This search looks for the biaxial strain in the (0001) plane at which S (P3_121) reaches a minimum direct gap of 2.095 eV, within 0.008 eV. I ran the calculations with LDA in Elk. The crystal structures were relaxed beforehand with PBE+D3(BJ). My runs are restricted to a fixed set of settings, namely 0, +0.75, +1.5 and +2.25 %.

At +0.75 %, the first result was 2.070 eV.

The value is below the target. To find the direction, I tried +1.5 %, which gave 2.112 eV.

This search stops without a setting that meets the tolerance. The target of 2.095 eV falls between the results of the adjacent settings +0.75 % and +1.5 %, and neither is close enough. The best available is +1.5 %, which gave 2.112 eV. A linear estimate between them places the target at about +1.20 %.